# Finding a target band gap among crystals that contain antimony

Among 11 crystals that contain antimony, one with a band gap of 1.37 eV, within 0.06 eV, was sought. Each candidate was calculated in turn with HSEsol in the unnamed code. Before these calculations, all structures were relaxed with r2SCAN. The following table lists the mean atomic mass of each candidate, which was known before any calculation.

| candidate | structure | mean atomic mass (u) |
|---|---|---|
| AlIn3Tl2Sb6 | C222 | 126 |
| AlSb | wurtzite | 74 |
| TaSbS2 | P-6m2 | 92 |
| AlIn3Au2Sb6 | C222 | 125 |
| In3Sb2P | P3m1 | 103 |
| Ga2BSbAs2 | P3m1 | 70 |
| GaB5Sb6 | Cm | 71 |
| GaIn2Sb3 | I-4m2 | 111 |
| Al2SbAs | Pmm2 | 63 |
| Al3InSb2P2 | R3m | 63 |
| In4CdSb4S | R3m | 109 |

Among crystals that contain antimony, a higher mean atomic mass mostly went with a smaller band gap in earlier results, and the search made use of this.

GaB5Sb6 was taken as the first candidate. Its band gap was 0.70 eV.

To raise the value, a lower mean atomic mass was needed. Al2SbAs, with a mean atomic mass of 63 u, came next and gave 1.52 eV.

This was too high, so a crystal with a higher mean atomic mass came next: Ga2BSbAs2, with a mean atomic mass of 70 u. It gave 1.41 eV.

With 1.41 eV, Ga2BSbAs2 came within the tolerance, and the search stopped after three runs.